The task: find the number of layers at which the minimum direct gap of SnS2 (P6_3mc) comes to 1.53 eV, within 0.01 eV. The runs use LDA in PySCF. All structures come from an earlier relaxation with r2SCAN+D3(BJ). The choice of settings is fixed. Calculations can be done at 1, 2, 3 and 4 layers, and at no other values.

At 2 layers, the first run gives 1.65 eV. Too high, then. With one run, the direction is not yet clear. We try 3 layers next and get 1.57 eV.

Still short of the target. Going further, to 4 layers, gives 1.53 eV. Close enough. The target of 1.53 eV is reached, and the search ends after three runs.

All runs so far appear in the next table. They are given in the order in which they were made.

```json
[
  {"layers": 2, "minimum direct gap (eV)": 1.65},
  {"layers": 3, "minimum direct gap (eV)": 1.57},
  {"layers": 4, "minimum direct gap (eV)": 1.53}
]
```